For Li2S (antifluorite), the pressure is varied until the entropy at 298 K is 17.39 J/(K·mol of atoms) within 0.30 J/(K·mol of atoms). Each run is a PBEsol calculation in Quantum ESPRESSO. The settings open to us are limited to 0, 5, 10, 15 and 20 GPa.

The first run, at 0 GPa, gives 19.75 J/(K·mol of atoms).

5 GPa comes next, because the first run, made at an extreme setting, gave too high a value and left settings on one side only. Result: 17.46 J/(K·mol of atoms). The search ends with this run, as the result lies within the tolerance.